One at a time, 9 films with (100) faces that contain tin are calculated with PBEsol in Quantum ESPRESSO until one has a work function of 4.8 eV, within 0.1 eV. Earlier calculations give the mean nearest-neighbour distance of each candidate:

| candidate | crystal structure | film | mean nearest-neighbour distance (Å) |
|---|---|---|---|
| Ni2CuSn(100) | Ama2 | 8.5 Å | 2.520 |
| LaSn2(100) | Cmmm | 9.1 Å | 3.085 |
| VSnO4(100) | Cmmm | 9.7 Å | 1.907 |
| Li2Sn5(100) | P4/mbm | 5.1 Å | 2.898 |
| Si4Ge2SnC3(100) | I-4m2 | 5.2 Å | 1.982 |
| Cu2AgAuSn2(100) | I4mm | 8.2 Å | 2.622 |
| SnPb(100) | Pmma | 11.8 Å | 2.891 |
| Mn2FeSn(100) | Ama2 | 4.2 Å | 2.521 |
| PdSn(100) | Pnma | 12.3 Å | 2.667 |

Among films with (100) faces that contain tin, a larger mean nearest-neighbour distance mostly goes with lower values of work function, according to earlier results. The search uses this. The search starts with LaSn2(100): 3.5 eV. The value is too low, so Ni2CuSn(100) is tried next for its smaller mean nearest-neighbour distance of 2.520 Å. It gives 4.8 eV. The search therefore ends here with the crystal sought.